## Biaxial strain in the (0001) plane and the density of Co2Ru4WMo (P-6m2)

Search log for Co2Ru4WMo (P-6m2): which biaxial strain in the (0001) plane gives a density of 11.947 g/cm³, with a tolerance of 0.030 g/cm³? Each point is a PBE calculation in VASP. Runs can be done at -2, -1, 0, +1 and +2 % only.

At 0 %, the first calculation returns 12.108 g/cm³. With the value too high and the fact that stretching a crystal usually lowers its density, +2 % is the next setting to run. It yields 11.799 g/cm³.

A straight line through the last two runs reaches the target near +1.0 %. The nearest available setting is +1 %, which gives 11.951 g/cm³. Close enough to 11.947 g/cm³. Done after three runs.